This entry looks for the biaxial strain in the (0001) plane at which SrCu5 (P6/mmm) has a density of 6.94 g/cm³, within 0.02 g/cm³. The runs use r2SCAN in GPAW. Runs are available only at 0, +1.5, +3 and +4.5 %.

Starting at 0 % gives a value of 7.08 g/cm³. The last result was too high. The choice of the next setting follows from the fact that stretching a crystal usually lowers its density. That setting is +3 %. It yields 6.85 g/cm³. A straight line through the last two runs reaches the target at about +1.8 %. The nearest available setting is +1.5 %. It gives 6.95 g/cm³. This is within the tolerance of the target. The search ends.